Among 15 crystals that contain titanium, one with a degree of spin polarisation near the Fermi level of 38.3 % (tolerance 4.0 %) is sought. Candidates are calculated one by one using PBEsol in GPAW. Values of mean atomic mass, available for all candidates, are given in the following table.

```
candidate            mean atomic mass (u)
TiCo (P-3m1)                         53.4
BaTiCuH6 (F-43m)                     28.3
Ti3TaN4 (Pmm2)                       47.6
KTiSeO (Pmm2)                        45.5
TiAlBi2O6 (Amm2)                     58.9
Ti2Ta (cubic Laves)                  92.2
Ti2Ta2Cu5Ag (P4mm)                   88.3
TiFe3NiPt (Amm2)                     78.2
Y2Ti2S3O3 (P-4m2)                    41.8
Ti3Mn3InAs (Amm2)                    62.3
YTiAl2O6 (P4/mmm)                    28.7
TiW (P4/mmm)                        115.9
Ti3Ag5 (P4/mmm)                      85.4
TiTaAl3Co (Amm2)                     61.4
TiAg3 (I4/mmm)                       92.9
```

Among crystals that contain titanium, a higher mean atomic mass has mostly gone with a lower degree of spin polarisation near the Fermi level in earlier results, and the search uses this to choose the next candidate.

Run 1: YTiAl2O6, 99.8 %.

Above target. The next candidate, Ti3Mn3InAs, has a higher mean atomic mass of 62.3 u and returns 21.9 %.

A straight line through the two latest points meets the target near a mean atomic mass of 55.2 u, so TiCo (53.4 u) is chosen. Result: 41.7 %.

The search ends here with this crystal. Total: three runs.